## Identifying a crystal with a specified transverse speed of sound among crystals that contain aluminium

Calculations with PBE+D4 in CP2K were used to find which of 15 crystals that contain aluminium has a transverse speed of sound of 2.44 km/s, within 0.07 km/s. We calculated one candidate at a time. Earlier calculations provide the mean nearest-neighbour distance for every candidate. These values are given in the following table.

| candidate | structure | mean nearest-neighbour distance (Å) |
|---|---|---|
| Al2AsP | R3m | 2.3863 |
| AlSb | zinc blende | 2.6673 |
| AlBBiAs | P3m1 | 2.2606 |
| AlIn2AsP2 | P3m1 | 2.4957 |
| Al3AsP2 | I-4m2 | 2.3833 |
| Al3SbAsP | Cm | 2.4308 |
| Al2SbAs | P3m1 | 2.5186 |
| Al3InSb2As2 | Amm2 | 2.5605 |
| Al2PN | Pmc2_1 | 2.0221 |
| Al3AsP2 | Imm2 | 2.3756 |
| Al2SbP | P-4m2 | 2.4674 |
| Al3SbAs2 | I-4m2 | 2.5049 |
| AlP | wurtzite | 2.3592 |
| Al3BSb2As2 | Amm2 | 2.3730 |
| Al4BiSb3 | P-4m2 | 2.6847 |

For crystals that contain aluminium, earlier results indicate that the transverse speed of sound is mostly lower where the mean nearest-neighbour distance is larger. The choice of candidates follows this trend.

Al3SbAs2 was calculated first and gave a transverse speed of sound of 3.05 km/s.

To lower the result, the next candidate needed a larger mean nearest-neighbour distance. AlSb, with 2.6673 Å, gave 2.67 km/s.

The last result exceeded the target. We therefore moved to a larger mean nearest-neighbour distance and calculated Al4BiSb3 (2.6847 Å), obtaining 2.48 km/s.

It is therefore the crystal that was looked for. The search required three runs.